# Searching films with (11-20) faces for a chosen electron affinity

Out of 13 films with (11-20) faces, one with an electron affinity of 3.43 eV is sought, within 0.03 eV. Each candidate is calculated in turn with LDA in SIESTA. The crystal structures were relaxed beforehand with r2SCAN.

The table below gives the band gap of every candidate, taken from earlier calculations.

<table>
<tr><th>candidate</th><th>crystal structure</th><th>film</th><th>band gap (eV)</th></tr>
<tr><td>MgHgTe2(11-20)</td><td>R3m</td><td>6.9 Å</td><td>1.501</td></tr>
<tr><td>ScInN2(11-20)</td><td>R-3m</td><td>11.5 Å</td><td>0.379</td></tr>
<tr><td>ScInCu2O4(11-20)</td><td>P-3m1</td><td>4.9 Å</td><td>0.572</td></tr>
<tr><td>YAlO3(11-20)</td><td>R-3c</td><td>5.3 Å</td><td>4.058</td></tr>
<tr><td>GaP(11-20)</td><td>wurtzite</td><td>5.7 Å</td><td>1.057</td></tr>
<tr><td>Ga2In3As5(11-20)</td><td>R3m</td><td>4.2 Å</td><td>1.603</td></tr>
<tr><td>MgZn2Cd2Te5(11-20)</td><td>R3m</td><td>8.9 Å</td><td>1.788</td></tr>
<tr><td>In2SbAs(11-20)</td><td>P3m1</td><td>8.9 Å</td><td>0.947</td></tr>
<tr><td>Al3GaInP5(11-20)</td><td>R3m</td><td>3.9 Å</td><td>2.118</td></tr>
<tr><td>Zn2HgTe3(11-20)</td><td>P3m1</td><td>8.8 Å</td><td>1.419</td></tr>
<tr><td>Pb2TeS(11-20)</td><td>R-3m</td><td>8.9 Å</td><td>1.081</td></tr>
<tr><td>Mg3HgSe2S2(11-20)</td><td>P3m1</td><td>4.1 Å</td><td>2.575</td></tr>
<tr><td>Ge4SnTe4Se(11-20)</td><td>R3m</td><td>8.4 Å</td><td>0.759</td></tr>
</table>

In films with (11-20) faces, as earlier results show, the electron affinity mostly falls as the band gap rises: a larger band gap goes with a smaller electron affinity. This guides the search. First comes Ge4SnTe4Se(11-20), with an electron affinity of 4.25 eV. Too high. The search moves to a larger band gap and takes Al3GaInP5(11-20) (2.118 eV). Its result is 3.74 eV. The last two results, on a straight line, point to a band gap of about 2.944 eV. Among those left, Mg3HgSe2S2(11-20) is closest with 2.575 eV. Its result is 3.45 eV. That matches the target of 3.43 eV, so this is the crystal sought. The search stops here.